### Target formation energy among crystals of space group P4/mmm

The task is to find, among 10 crystals of space group P4/mmm, a crystal with a formation energy of -0.9406 eV/atom, within 0.1000 eV/atom. Candidates are calculated one at a time with PBEsol in VASP.

Each candidate is listed below with its mean atomic mass, which is already known.

```
candidate  mean atomic mass (u)
AgAu                     152.42
TiZn2Pd                   71.26
NaLaSi2O6                 31.41
Ti2AlRh                   56.41
Al3Cu2Rh                  51.82
La2GePbO6                 65.36
Au2HgN                   152.13
NaHf2AlO6                 50.29
AlCu2Mo3                  73.65
GeSnTe2                  111.63
```

Earlier results for crystals of space group P4/mmm show that a higher mean atomic mass mostly comes with a higher formation energy. This trend guides the choice of candidates. For AlCu2Mo3, the first candidate, the formation energy comes out as 0.1258 eV/atom. Since the value exceeds the target, a crystal with a lower mean atomic mass is chosen next. This is NaHf2AlO6, at 50.29 u, which gives -2.5006 eV/atom. From a straight line through the last two results, the target corresponds to a mean atomic mass of about 64.17 u. The nearest candidate left is La2GePbO6, with 65.36 u. It gives -1.9702 eV/atom. The value lies below the target, so TiZn2Pd, whose mean atomic mass is higher at 71.26 u, is calculated next. It gives -0.3486 eV/atom. The search ends without a match. From the results so far and the rule that guided the search, the wanted crystal should have a mean atomic mass between 65.36 u and 71.26 u, but none of the untried candidates lies in that interval. The closest result was that of TiZn2Pd, at -0.3486 eV/atom.